# A search by minimum direct gap among crystals that contain lead

We search 10 crystals that contain lead for one whose minimum direct gap equals 1.676 eV within 0.100 eV. Each candidate in turn gets a calculation with r2SCAN in GPAW.

Earlier calculations give the formation energy of each candidate, as the following table lists.

```
candidate,structure,formation energy (eV/atom)
HfTiPb2O6,P4mm,-2.6369
InPbI3,Cmcm,-0.8149
Mg2PbSe2S,Cmc2_1,-1.1633
CaHf2PbO6,Amm2,-3.1549
Pb2SO5,C2/m,-1.5064
LaTaPb2O6,P4/mmm,-2.0978
PbTe,NiAs type,-0.4603
SrTi2PbO6,I4mm,-2.9737
CdPbSeS,R3m,-0.6313
Hg3PbTe4,P-43m,-0.1973
```

Earlier results for crystals that contain lead show that those with a higher formation energy mostly have a smaller minimum direct gap, and this guides the choice of the next candidate. The search starts with PbTe, whose minimum direct gap comes out as 0.431 eV. A lower formation energy should raise the value, so we try Pb2SO5 (−1.5064 eV/atom) and find 3.686 eV. A linear estimate from the last two results points to a formation energy near −0.8604 eV/atom. The closest remaining candidate is InPbI3 (−0.8149 eV/atom), which yields 2.254 eV. A linear estimate gives a formation energy of about −0.5358 eV/atom. CdPbSeS comes nearest among the remaining candidates, with −0.6313 eV/atom, and its result is 1.648 eV. The search ends with CdPbSeS, whose value of 1.648 eV meets the target. In total it needs four runs.